## SiO2 (rutile): the strain along [100] under uniaxial stress that gives a chosen uniaxial stress

The uniaxial stress of SiO2 (rutile) should reach -9.02 GPa within 1.00 GPa. The strain along [100] under uniaxial stress is varied to find the point. Method: non-SCC DFTB, program: DFTB+ 25.1. Calculations can be done for -3, -1.5, +1.5 and +3 % and for no other settings.

The search starts at +3 %, which gives 10.90 GPa. More stretching needs more tensile stress. The value so far is too high. So -1.5 % is tried next. It gives -4.63 GPa. A straight line through the last two runs reaches the target at about -2.8 %. The nearest available setting is -3 %. It gives -9.47 GPa. The value is within the tolerance. The target was -9.02 GPa. Runs made: three runs.